This section reports on a search among 13 crystals of three elements for one with an effective hole mass of 0.5 mₑ, with a tolerance of 0.1 mₑ. Each candidate is calculated in turn with PBEsol+U in VASP 6.6.1. The candidates and their minimum direct gaps, as known from earlier calculations, are summarised below.

```
candidate          minimum direct gap (eV)
Mg3Cd2O5 (I4/mmm)                      2.1
ZnSiN2 (P3m1)                          1.1
Si3GeO8 (P2/m)                         3.7
ZnSiO3 (Imm2)                          3.3
ZnSiAs2 (I-42d)                        1.1
Zn5PbS6 (P3m1)                         1.0
MgAs2O6 (C2/m)                         2.5
FePI (Pmn2_1)                          1.0
Ti3GeO8 (P2/m)                         1.9
Mg3Sn2O5 (I4/mmm)                      1.2
MgZnO2 (P-6m2)                         2.8
CrIn6O12 (R-3)                         1.1
LiCoO2 (R-3m)                          2.5
```

The choice among the candidates draws on earlier results for crystals of three elements, in which those with a larger minimum direct gap mostly also have a larger effective hole mass.

The first candidate is Mg3Sn2O5, whose effective hole mass comes out as 0.9 mₑ. As the value is too high, the search moved to a smaller minimum direct gap, taking FePI (1.0 eV). The outcome was 0.5 mₑ. This identifies the crystal sought, and no further candidates need to be examined.